The question is at which pressure the mean nearest-neighbour distance of YAl7N8 (P4/mmm) reaches 1.970 Å, within 0.001 Å. We answer it with PBEsol calculations in VASP 6.6.1. For this question, the choice is limited to 0, 1.5, 3 and 4.5 GPa, since those are the only settings at which runs are possible.

At 0 GPa, the result is 1.975 Å. The current value is too high, and pressure usually brings the atoms closer together. This points to 1.5 GPa as the next setting. The run gives 1.972 Å. Drawing a straight line through the last two results, the target falls at about 2.5 GPa. The nearest setting we can use is 3 GPa. It gives 1.970 Å. This is acceptably close to the target of 1.970 Å, so the search is complete.